We want the pressure at which MnFe2Co2NiPdPt (R3m) has a density of 10.33 g/cm³, to within 0.04 g/cm³. The runs below use MACE-MPA-0 in MACE. Keep in mind that the calculations are available at 0, 3, 6 and 12 GPa and at no other settings.

Starting at 12 GPa, we obtain 11.06 g/cm³. The current value is too high, and pressure raises the density. This points to 6 GPa as the next setting. The run gives 10.73 g/cm³. From a linear estimate through the last two points, the target should be reached at roughly −1.3 GPa. Running at the nearest setting, 0 GPa, gives 10.34 g/cm³. This is acceptably close to the target of 10.33 g/cm³, so the search is complete.